**Finding the strain along [001] under uniaxial stress that gives Zn3BeTe4 (Cm) a chosen mean nearest-neighbour distance**

The aim is to find the strain along [001] under uniaxial stress that brings the mean nearest-neighbour distance of Zn3BeTe4 (Cm) to 2.562 Å, to within 0.001 Å. Each run is a calculation with PBE in VASP. Calculations are available only at 0, +1, +2 and +3 %.

The calculation at +2 %, the first in the series, gives 2.566 Å. So far the value is too high. It is known that stretching a crystal usually moves its atoms apart, and this points to 0 % as the next setting. The calculation there gives 2.558 Å. The last two runs, joined by a straight line, point to about +1.0 %. The nearest setting on offer is +1 %. It gives 2.562 Å. The target is reached within the tolerance, and the search finishes here.